Tuning the lattice parameter a of NiB (Cmcm) through the pressure

Here is our question. At which pressure does the lattice parameter a of NiB (Cmcm) reach 2.8545 Å, within 0.0020 Å? We answer it with LDA calculations in VASP 6.6.1. Keep in mind that only a few settings are available. They are 0, 3, 6, 9 and 12 GPa.

At 0 GPa, the first calculation yields 2.8670 Å. The current value is too high. Here the physics helps, since pressure usually shortens the lattice parameters. The next setting is therefore 3 GPa. It gives 2.8549 Å. This result is within the tolerance. No more runs are needed.